Search among 8 crystals of four elements for a maximum zone-centre phonon frequency without LO shift of 307.7 cm⁻¹, within 20.0 cm⁻¹. Method: PET-MAD-S 1.6 in UPET 0.3.1, one candidate per run. The table below lists the mean nearest-neighbour distance of every candidate, taken from earlier calculations.

| candidate | mean nearest-neighbour distance (Å) |
|---|---|
| Al6SbAs3P2 (P3m1) | 2.44 |
| Zr2TaNb2N5 (R3m) | 2.22 |
| GaIn2SbN2 (P3m1) | 2.17 |
| LaPt2GeAs (Pmm2) | 2.67 |
| K2SnPbH6 (P4/mmm) | 2.36 |
| TaVCN (Cm) | 2.13 |
| Ta2NbWC4 (R3m) | 2.21 |
| CdAg2SiS4 (I-42m) | 2.30 |

The choice relies on earlier results for crystals of four elements: where the mean nearest-neighbour distance is larger, the maximum zone-centre phonon frequency without LO shift is mostly lower.

1. Candidate 1, LaPt2GeAs: maximum zone-centre phonon frequency without LO shift 216.8 cm⁻¹.
2. The value is too low. K2SnPbH6, with a smaller mean nearest-neighbour distance of 2.36 Å, comes next and gives 960.2 cm⁻¹.
3. Above target. Al6SbAs3P2, whose mean nearest-neighbour distance is larger at 2.44 Å, gives 448.0 cm⁻¹.

Outcome: no match. Expected mean nearest-neighbour distance: 2.44 Å to 2.67 Å, based on results to date and the rule guiding the search. Untried candidates in this interval: none. Closest: LaPt2GeAs, at 216.8 cm⁻¹. Total: three runs.